The search seeks, among 10 films with (001) faces, one with an electron affinity of 2.58 eV to within 0.10 eV, calculating each candidate in turn with PBEsol in Quantum ESPRESSO. The calculations use structures relaxed earlier with PBE.

The band gap of each candidate, known from earlier calculations, is listed below.

```
candidate       crystal structure                     film  band gap (eV)
ScTaO4(001)                  P2/c                    7.7 Å           2.99
MgHf2O5(001)                 Cmcm                   15.7 Å           3.59
ZrGeSeO3(001)                   –  11 Å, Se at the surface           0.25
Sc2AlN3(001)                 Immm                   18.5 Å           0.64
Ge(001)                   diamond         14.4 Å, H-capped           0.47
Hf2Ge3O10(001)                  –   7 Å, Hf at the surface           1.44
HfSiO4(001)                P2_1/c                    7.5 Å           3.21
Si2Ge3O10(001)                  –   7 Å, Si at the surface           0.56
CdSe2(001)                   Pa-3                   13.5 Å           0.53
MgF2(001)                  rutile                   10.8 Å           6.04
```

The choice is guided by earlier results for films with (001) faces, in which the electron affinity is mostly smaller where the band gap is larger. The first calculation, of Si2Ge3O10(001), yields 7.02 eV. The value is too high. MgF2(001) is calculated next, because its band gap of 6.04 eV is larger. The result is 1.84 eV. Since the value is too low, MgHf2O5(001) follows, with its smaller band gap of 3.59 eV. The result is 1.88 eV. Too low, so the search turns to a smaller band gap, choosing ScTaO4(001) (2.99 eV), which gives 3.53 eV. A straight line through the last two results puts the target at a band gap of about 3.34 eV. Of those left, HfSiO4(001) comes nearest (3.21 eV) and gives 2.60 eV. It is thus the crystal sought, found after five runs.